Here the task was to find, among 12 crystals of two elements, a crystal with a density of 5.69 g/cm³ (tolerance 0.20 g/cm³). We worked through them one by one with PBE+D3(BJ) calculations in the unnamed plane-wave code. For every candidate the mean atomic mass was on hand from the start, listed in the table below.

<table>
<tr><th>candidate</th><th>mean atomic mass (u)</th></tr>
<tr><td>CO2 (I-42d)</td><td>15</td></tr>
<tr><td>NbTe2 (CdI2 type)</td><td>116</td></tr>
<tr><td>RuSe2 (P6_3/mmc)</td><td>86</td></tr>
<tr><td>TaS2 (rutile)</td><td>82</td></tr>
<tr><td>InN (rock salt)</td><td>64</td></tr>
<tr><td>CdSe (rock salt)</td><td>96</td></tr>
<tr><td>InS (P6_3mc)</td><td>73</td></tr>
<tr><td>FeSe2 (Pa-3)</td><td>71</td></tr>
<tr><td>NbCl4 (C2/m)</td><td>47</td></tr>
<tr><td>HfS2 (Pa-3)</td><td>81</td></tr>
<tr><td>GaS (NiAs type)</td><td>51</td></tr>
<tr><td>LuCl3 (C2/m)</td><td>70</td></tr>
</table>

Earlier results for crystals of two elements showed that those with a higher mean atomic mass mostly had a higher density. We used that to guide the choice. Our first calculation was for NbTe2 and gave a density of 7.68 g/cm³. Since the result was above the target, we moved to a lower mean atomic mass and took RuSe2 (86 u), which gave 7.31 g/cm³. To bring the value down, the next pick had a lower mean atomic mass. It was LuCl3, whose mean atomic mass was 70 u, and the result was 4.06 g/cm³. A straight line through the last two results put the target at a mean atomic mass of about 78 u. Of the crystals left, HfS2 came nearest, with 81 u, and it gave 6.62 g/cm³. Joining the last two results with a straight line, we put the target at a mean atomic mass of roughly 77 u. We took InS, the closest one left at 73 u, and got 4.64 g/cm³. We stopped the search without a match. Going by the rule that guided it and what we had already computed, the mean atomic mass had to land between 73 u and 81 u to reach 5.69 g/cm³. No candidate we hadn't tried yet sat in that window. Of everything we ran, HfS2 came closest, with 6.62 g/cm³.